To find which of 11 crystals that contain selenium has a density of 5.96 g/cm³ within 0.10 g/cm³, I calculated the density for one candidate at a time with LDA in Quantum ESPRESSO. The table below gives the known mean atomic mass of each candidate.

```
candidate	structure	mean atomic mass (u)
Zn4TeSe3	P-43m	78.3
CdSe	NiAs type	95.7
ScNbSe4	P-6m2	75.6
In2CdSe4	I-4	94.0
ZrTiSe4	P-4m2	75.8
Li2NbOsSe6	R3	77.1
NbTeSe	P-3m1	99.8
Li2SeO	P6_3mc	27.2
Pb4Se3S	Pm-3m	137.2
Au2PbSe4	I4_1/a	131.0
IrAsSe	P2_13	115.4
```

What helps in picking candidates is that, for crystals that contain selenium, earlier results mostly pair a higher mean atomic mass with a higher density.

First up is ScNbSe4, with a density of 5.83 g/cm³.

To bring the value up, the next candidate needs a higher mean atomic mass. That is Li2NbOsSe6, with 77.1 u, which gives 6.71 g/cm³.

We are above the target, so I chose ZrTiSe4, which has a lower mean atomic mass (75.8 u). The calculation gives 5.89 g/cm³.

So this crystal is the one, found after three runs.